Lattice parameter b of Ta2VSbO10 (Pm) as a function of pressure

This part of the data set records a search for the pressure that brings the lattice parameter b of Ta2VSbO10 (Pm) to 3.587 Å, to within 0.006 Å, using calculations with LDA in VASP. Because runs are possible only at 0, 5, 10 and 20 GPa, any setting outside this list lies beyond what the data set can address.

The search begins at 5 GPa, where the result is 3.676 Å. The value so far was too high, and since pressure usually shortens the lattice parameters, the search moved to 20 GPa, which gave 3.584 Å. That result lies close enough to the target of 3.587 Å, and no further runs were needed. An interpolation between the runs places the setting for exactly 3.587 Å at about 19.51 GPa.